**A hunt through crystals that contain aluminium for a target maximum zone-centre phonon frequency without LO shift**

The search is for one of 13 crystals that contain aluminium with a maximum zone-centre phonon frequency without LO shift of 274.55 cm⁻¹, give or take 20.00 cm⁻¹. Each candidate is calculated in turn with MACE-MPA-0 in MACE 0.3.16.

The volume per atom of every candidate is known from previous calculations. Here they are:

| candidate | structure | volume per atom (Å³) |
|---|---|---|
| AlPt2Mo | Pmm2 | 14.997 |
| YAlP2 | P3m1 | 25.388 |
| NbAlOs2 | Heusler | 15.026 |
| Al2PN | P3m1 | 15.199 |
| AlB4PN4 | R3m | 7.943 |
| LuAl2BiO6 | Fm-3m | 10.467 |
| Ti2AlBiO6 | P4/mmm | 12.366 |
| Gd2AlGaO6 | C2/m | 12.022 |
| AlGa2BAs2N2 | P3m1 | 14.904 |
| AlIn4Sb2As3 | R3m | 31.019 |
| KScTaAlO6 | P4mm | 11.883 |
| Al2Ga3InSb6 | P3m1 | 30.836 |
| VAl2 | P6/mmm | 14.585 |

Previous results give us a rule of thumb for crystals that contain aluminium. When their volume per atom is larger, their maximum zone-centre phonon frequency without LO shift is mostly lower, and this guides the choice. Our first calculation, for Ti2AlBiO6, gives 675.34 cm⁻¹. The result is above the target, so we turn to a crystal with a larger volume per atom, namely YAlP2 (25.388 Å³), which gives 364.93 cm⁻¹. On a straight line through the last two results, the target falls at a volume per atom of about 29.180 Å³. So we try Al2Ga3InSb6, the closest one left at 30.836 Å³, and get 283.80 cm⁻¹. This crystal fits the target of 274.55 cm⁻¹, and the search ends here.